# Screening crystals that contain indium for a wanted minimum direct gap

For a set of 12 crystals that contain indium, the task is to find one with a minimum direct gap of 3.64 eV, within 0.10 eV. Candidates are calculated one by one with HSE06 in VASP 6.6.1. All structures used here had first been relaxed with r2SCAN. For every candidate, the mean atomic mass is known beforehand, as shown below.

| candidate | mean atomic mass (u) |
|---|---|
| ZnIn2Se4 (I-4) | 87.3 |
| CuInS2 (P-4m2) | 60.6 |
| HfInAu (half-Heusler) | 163.4 |
| GaInSbP (Pmm2) | 84.3 |
| YV2InO8 (I-4) | 36.1 |
| LaInO3 (Pnma) | 60.3 |
| Sc2GaInN4 (C2/m) | 41.3 |
| YInN2 (C2/m) | 57.9 |
| GaInSe2 (I222) | 85.6 |
| YSc2InN4 (Cmmm) | 43.7 |
| AlIn2N3 (Cc) | 49.8 |
| LiInO2 (I4_1/amd) | 38.4 |

Among crystals that contain indium, a higher mean atomic mass has mostly come with a smaller minimum direct gap in earlier results. The search used this to decide which candidate to try. For the first candidate, CuInS2, the result is 1.17 eV. Because this is too low, we move to a lower mean atomic mass and calculate YV2InO8, whose mean atomic mass is 36.1 u. This gives 3.64 eV. The search stopped here, since this crystal gives the required value within the tolerance.